We wanted to find the biaxial strain in the (001) plane at which GaAs (zinc blende) had a density of 5.57 g/cm³, give or take 0.01 g/cm³. For that we ran PBE+D4 in VASP 6.6.1. Only the settings -4.5, -3, -1.5 and 0 % are admissible for the calculations.

We started at 0 % and got 5.28 g/cm³.

Since stretching a crystal usually lowers its density, and our value was too low, we went to -1.5 % next. It came out at 5.37 g/cm³.

We drew a straight line through the last two points, which hit the target near -4.8 %. We ran at -4.5 %, the closest setting we had, and got 5.57 g/cm³.

That fell inside the tolerance, and we were done after three runs.